# Finding the biaxial strain in the (001) plane that gives NiBiO3 (Pnma) a wanted density

At what biaxial strain in the (001) plane does NiBiO3 (Pnma) have a density of 9.615 g/cm³, to within 0.010 g/cm³? I find out with calculations in VASP, using LDA. The available settings are limited to 0, +1, +2 and +3 %. No other settings can be run.

The run at 0 % comes first and gives 9.812 g/cm³. Because stretching a crystal usually lowers its density, a value that is too high tells me which side to search. I choose +1 % and obtain 9.738 g/cm³. Drawing a straight line through the two latest results, I expect the target at roughly +2.7 %. The nearest setting I can use is +3 %. It gives 9.588 g/cm³. With the target enclosed by the runs at +1 % and +3 %, I take +2 % from the interval between them and obtain 9.661 g/cm³. Since the settings +2 % and +3 % are adjacent and bracket 9.615 g/cm³ without either coming within the tolerance, no setting satisfies the target. I take +3 %, with 9.588 g/cm³, as the closest result. Linear interpolation between the two suggests about +2.6 %.